Effect of biaxial strain in the (0001) plane on the maximum zone-centre phonon frequency without LO shift of AlAs (wurtzite), with a target value in view

The aim is to find the biaxial strain in the (0001) plane at which AlAs (wurtzite) has a maximum zone-centre phonon frequency without LO shift of 351.2 cm⁻¹, to within 0.6 cm⁻¹. I use PBE+D3(BJ) in GPAW. Runs are available at 0, +1, +2 and +3 % and at no other settings.

At +2 %, the result is 355.2 cm⁻¹. That is too high, and one run does not show which way to go, so I try +1 %. It gives 359.5 cm⁻¹. The linear estimate from the last two runs is about +2.9 %. I run the closest setting, +3 %, and get 351.2 cm⁻¹. This result lies within the tolerance of the target, and I stop after three runs.